# The strain along [100] under uniaxial stress at which MnS2 (Pnnm) reaches a given volume per atom

The task here is to find the strain along [100] under uniaxial stress at which the volume per atom of MnS2 (Pnnm) comes to 13.439 Å³, within 0.009 Å³. We answer it by calculation with PBEsol in GPAW 26.7.0. For this question the available settings are -1.5, -0.75, 0, +0.75 and +1.5 %, and the answer must be drawn from among them.

The first run, at 0 %, gives 13.535 Å³.

The value so far is too high. Since stretching a crystal usually gives it more volume, the next setting lies on the side that corrects this, and it is -1.5 %. It gives 13.444 Å³.

That is within the tolerance, and the search stops here.